We want the density of MnCd2Rh (Heusler) to be 9.52 g/cm³, give or take 0.02 g/cm³. The setting we change is the pressure. Each run is a PBE calculation in Quantum ESPRESSO. Only a fixed set of settings can be run: 0, 1.5, 3, 4.5 and 6 GPa.

The first try is at 0 GPa, and it gives 9.28 g/cm³. The last value was too low. Since pressure raises the density, the right move is toward 3 GPa. The result there is 9.53 g/cm³. Good, that is within the tolerance. No more runs are needed.